The task: find, among 14 crystals that contain titanium, one with a density of states near the Fermi level of 2.018 states/eV per atom, to within 0.050 states/eV per atom. Each candidate is calculated separately with PBE in Elk. The crystal structures were relaxed beforehand with PBEsol. We already have the mean atomic mass for all candidates. They are listed here.

```
candidate          mean atomic mass (u)
Ti2CuPt (P4/mmm)                  88.59
TiTa2C3 (P-3m1)                   74.30
Ti2FeS4 (C2/m)                    39.97
TiMo5 (P2/m)                      87.94
TiRh (CsCl type)                  75.39
Ti2CoPt (P4/mmm)                  87.44
TiMnHg2 (P4/mmm)                 126.00
TiNbRu2 (P4/mmm)                  85.73
Ti2AgPt (P4/mmm)                  99.67
TiTa (R-3m)                      114.41
Ti2AuPt (P4/mmm)                 121.95
Hf2TiCN2 (I4/mmm)                 74.15
TiPt (CsCl type)                 121.47
TiAlRu2 (P4/mmm)                  69.25
```

Earlier results for crystals that contain titanium show that a higher mean atomic mass mostly goes with a higher density of states near the Fermi level. This guides the choice.

For Hf2TiCN2, the first candidate, the density of states near the Fermi level is 0.272 states/eV per atom.

Too low. We move to a higher mean atomic mass and pick TiMnHg2, whose mean atomic mass is 126.00 u. This gives 2.039 states/eV per atom.

The result is within the tolerance of the target. We have found the crystal.